Goal: find the biaxial strain in the (001) plane at which Al4CuRu (P4/nmm) has a strain normal to the plane of 2.7 % (±0.2 %). All runs used PET-OMat-S in UPET. Runs are only available at -2, -1, +1 and +2 %.

First run at -1 %, result 1.3 %. Since a crystal that is stretched in a plane usually gets thinner across it and the value so far is too low, -2 % is the next setting to try. It gives 2.7 %. That meets the target of 2.7 % within the tolerance, so no further runs are needed.